Search over strain along a shortest lattice vector under uniaxial stress for a chosen mean nearest-neighbour distance of PtSnSeS3 (single layer)

Target: a mean nearest-neighbour distance of 2.4555 Å for PtSnSeS3 (single layer), within 0.0004 Å. Setting varied: strain along a shortest lattice vector under uniaxial stress. Each run is calculated with MACE-MPA-0+D3(BJ) in MACE. The set of permitted settings is limited to 0, +1.5, +3 and +6 %.

Starting at +1.5 %, the run returns 2.4537 Å. It is known that stretching a crystal usually moves its atoms apart. As the value so far is too low, +6 % is the appropriate next setting. It yields 2.4603 Å. The last two runs define a straight line that meets the target at about +2.7 %. The nearest possible setting, +3 %, yields 2.4555 Å. With this result inside the tolerance, the workflow finishes after three runs.